### Searching crystals of the WC type for a chosen lattice parameter c

Here the task was to find, among 13 crystals of the WC type, a crystal with a lattice parameter c of 4.1616 Å (tolerance 0.0900 Å). We worked through them one by one with PBE calculations in CP2K 2026.2. The table below gave the mean atomic mass of each candidate, known before the search started.

```
candidate	mean atomic mass (u)
PtIr	193.65
AlW	105.41
BN	12.41
AuIr	194.59
ZnIn	90.10
LiAl	16.96
LiPd	56.68
InCd	113.61
AuPt	196.03
VN	32.47
CoMo	77.44
CuRh	83.23
AlCo	42.96
```

The choice was guided by earlier results for crystals of the WC type, where those with a higher mean atomic mass mostly also had a larger lattice parameter c.

The search began with AlW, at 4.4522 Å.

With the result above the target, we chose CuRh, which had a lower mean atomic mass at 83.23 u, and got 4.3438 Å.

We drew a straight line through the last two points, which hit the target at a mean atomic mass of about 45.95 u. The closest remaining candidate was AlCo (42.96 u), and it came out at 3.8108 Å.

Going by a straight line through the two latest results, we wanted a mean atomic mass near 69.46 u. That pointed to CoMo, with 77.44 u, which gave 4.2403 Å.

That matched the target of 4.1616 Å, and the search ended after four runs.